Calculations with PBEsol in VASP were used to find the pressure at which the lattice parameter b of Co4NiSi10 (Immm) came to 5.3009 Å, to within 0.0030 Å. Runs were available for 0, 2, 4 and 8 GPa, and only for these.

The first run, at 0 GPa, gave 5.3190 Å. The value so far was too high. Because pressure usually shortens the lattice parameters, the next run used 2 GPa, which gave 5.3007 Å. This lay close enough to 5.3009 Å, and the search was ended after two runs. Exactly 5.3009 Å corresponded to about 1.98 GPa, by interpolation between the runs.